This search looked for a crystal among 10 films with (110) faces whose electron affinity came to 1.394 eV within 0.100 eV, calculating each candidate in turn with PBE in VASP 6.6.1.

The following table gives the band gap of the candidates, as found in earlier calculations.

| candidate | crystal structure | film | band gap (eV) |
|---|---|---|---|
| MgGeP2(110) | I-42d | 4.1 Å | 1.4 |
| CaSO4(110) | F-43m | 9.1 Å | 4.0 |
| GeSe2(110) | I-42d | 6.4 Å | 1.4 |
| ZnSiP2(110) | I-42d | 17.2 Å | 0.9 |
| InAs(110) | – | 9 Å, As at the surface | 0.8 |
| InSb(110) | zinc blende | 18.8 Å | 0.3 |
| Ca4ZnO5(110) | I4/m | 10.6 Å | 2.2 |
| LiH(110) | rock salt | 9.8 Å | 3.0 |
| LiAgF2(110) | I-42d | 3.7 Å | 2.9 |
| SnPb2S3(110) | I4/mmm | 11.9 Å | 1.2 |

Earlier results for films with (110) faces had shown that those with a larger band gap mostly had a smaller electron affinity. This guided the choice of candidates.

The first candidate was InAs(110), with an electron affinity of 4.125 eV. Since the value was above the target, the search moved to a larger band gap with LiH(110), at 3.0 eV, which gave 1.315 eV. LiH(110) gave 1.315 eV, which met the target of 1.394 eV, and the search ended after two runs.